**Screening crystals that contain platinum by volume per atom**

The task was to find, among 14 crystals that contain platinum, one whose volume per atom was 20.1 Å³ within 0.4 Å³. Candidates were calculated one at a time with PBEsol in VASP 6.6.1.

The table gives the mean atomic mass of each candidate, known in advance.

| candidate | structure | mean atomic mass (u) |
|---|---|---|
| YInPt2Bi | P4/nmm | 161 |
| Al4CoPtRh2 | P4/mmm | 71 |
| PdPtSiGe | P2_1/m | 101 |
| LuYPt2Sb2 | P-4m2 | 150 |
| Pt4GeTe5 | R-3m | 149 |
| PdPtBr4 | Pc | 104 |
| Pt2TeS | P2_1/m | 137 |
| Ag2Au2Pt | P2/m | 161 |
| MnFeNiPt | Cmmm | 91 |
| Fe7CoPt8 | Cmmm | 126 |
| AlGaPdPt | P4mm | 100 |
| Ni5Pd2Pt | Cmmm | 88 |
| PtSiPb | half-Heusler | 143 |
| ScGaPt2 | Heusler | 126 |

For crystals that contain platinum, a higher mean atomic mass had mostly come with a larger volume per atom in earlier results, so the search followed that trend.

The search began with MnFeNiPt, at 12.3 Å³. The result was below the target, so Pt2TeS came next, at a higher mean atomic mass of 137 u. It gave 20.3 Å³. With this result the crystal was identified, and the search was complete.